Among 12 crystals of space group P6_3/mmc, a crystal with a volume per atom of 28.678 Å³, within 0.700 Å³, was sought. Candidates were calculated one after another using r2SCAN+rVV10 in VASP. For each candidate, the mean atomic mass was known beforehand:

| candidate | mean atomic mass (u) |
|---|---|
| Nb2Al3Ir | 76 |
| PbS | 120 |
| ScN | 29 |
| MgB | 18 |
| WS2 | 83 |
| Cu3P | 55 |
| MgAgBO3 | 32 |
| WTe2 | 146 |
| InBiSb | 149 |
| RuSe2 | 86 |
| NbS2 | 52 |
| NaF | 21 |

Among crystals of space group P6_3/mmc, a higher mean atomic mass had mostly gone with a larger volume per atom in earlier results, and the choice was guided by this.

The first candidate was WTe2, with a volume per atom of 25.735 Å³. To bring the value up toward the target, InBiSb was taken next for its higher mean atomic mass of 149 u. The result was 29.156 Å³. Its result lay close enough to the target of 28.678 Å³, so this was the crystal that was looked for.